The aim is to find the pressure that gives AlAgTe2 (I-42d) a mean nearest-neighbour distance of 2.584 Å, within 0.003 Å. This is worked out with a series of calculations using LDA in SIESTA. The possible settings are 0, 1.5, 3 and 4.5 GPa. Runs at other values are not an option.

To begin with, a run at 0 GPa gives 2.640 Å. With the current value too high, we can use a simple physical fact. Pressure usually brings the atoms closer together. Following this, the search moves to 1.5 GPa and obtains 2.619 Å. The linear estimate from the last two runs is about 4.0 GPa. The nearest setting to that is 4.5 GPa, and the run there gives 2.583 Å. That is close enough, and the search ends.